To find the pressure at which MgO (rock salt) had a volume per atom of 9.209 Å³, within 0.020 Å³, a series of PET-OMAD-S calculations was run in UPET. Runs were possible at 0, 1.5, 3 and 6 GPa and at no intermediate or further settings.

The search began at 0 GPa, which gave 9.384 Å³. At this stage the result was too high. It is known that pressure lowers the volume per atom, so the search moved to 1.5 GPa. There the value was 9.300 Å³. A straight line through the last two runs reached the target at about 3.1 GPa. The nearest available setting was 3 GPa, which gave 9.219 Å³. This met the target within the tolerance, which concluded the search.

All runs described above are listed below in the order in which they were carried out.

| pressure (GPa) | volume per atom (Å³) |
|---|---|
| 0 | 9.384 |
| 1.5 | 9.300 |
| 3 | 9.219 |